**Search for a given cohesive energy among crystals that contain boron**

Among 11 crystals that contain boron, the one sought has a cohesive energy of 5.41 eV/atom, allowing 0.04 eV/atom. Its cohesive energy is obtained candidate by candidate with PBEsol in VASP. Structural relaxation preceded these calculations and was done with r2SCAN.

The table lists the candidates with their known mean atomic masses.

```
candidate    structure  mean atomic mass (u)
BP            wurtzite                 20.89
AlInBAs3            Cm                 62.90
BAs           wurtzite                 42.87
LiBS2            I-42d                 20.47
B3Sb2P          Cmc2_1                 51.15
AlInBP3             Cm                 40.92
CuBS2            I-42d                 34.62
AgGeBO4            I-4                 36.47
B6SbP5            P31m                 28.46
BAs        zinc blende                 42.87
BSb           wurtzite                 66.28
```

Earlier results for crystals that contain boron show that those with a higher mean atomic mass mostly have a lower cohesive energy. This guides the choice among the candidates.

Starting with AlInBAs3 gives 3.98 eV/atom. The value is below the target. A candidate with a lower mean atomic mass, BP at 20.89 u, gives 5.72 eV/atom. The last two points, taken on a straight line, suggest a mean atomic mass of about 28.37 u. The best remaining match is B6SbP5, with 28.46 u, and its result is 5.47 eV/atom. Joining the two latest results by a straight line points to a mean atomic mass of roughly 30.28 u. CuBS2, with 34.62 u, is nearest among those left and yields 4.79 eV/atom. Search outcome: based on the results so far and the rule that guided the search, the wanted crystal should have a mean atomic mass between 28.46 u and 34.62 u. None of the untried candidates falls in that range. The closest result was that of B6SbP5, at 5.47 eV/atom.